# Selection among crystals of space group P3m1 by volume per atom

The question is which of 11 crystals of space group P3m1 has a volume per atom of 11.290 Å³, within 0.600 Å³. The volume per atom is calculated for one candidate at a time with PET-MAD-S 1.6 in UPET 0.3.1. The mean atomic mass of each candidate is already known and is listed in the following table.

| candidate | mean atomic mass (u) |
|---|---|
| GaIn2BiP2 | 95 |
| Ga2InN3 | 49 |
| Si4Ge5Sn3 | 69 |
| ZnCdSeS | 72 |
| Al2Ga3BN6 | 30 |
| Cr4Mo4CN7 | 44 |
| Al3CuPt | 68 |
| WSi3C4 | 40 |
| Si6GeSn | 45 |
| La2Au2GePb | 159 |
| Zn3SeS2 | 57 |

The selection relies on a trend found earlier for crystals of space group P3m1: a higher mean atomic mass mostly accompanies a larger volume per atom. ZnCdSeS is calculated first and gives 24.046 Å³. Since the value is too high, the search moves to a lower mean atomic mass and takes Al2Ga3BN6 (30 u), which yields 10.175 Å³. A straight line through the last two results places the target at a mean atomic mass of about 33 u. Of the remaining candidates, WSi3C4 comes nearest (40 u), and it gives 10.877 Å³. Since this crystal matches the target of 11.290 Å³, the search concludes with it.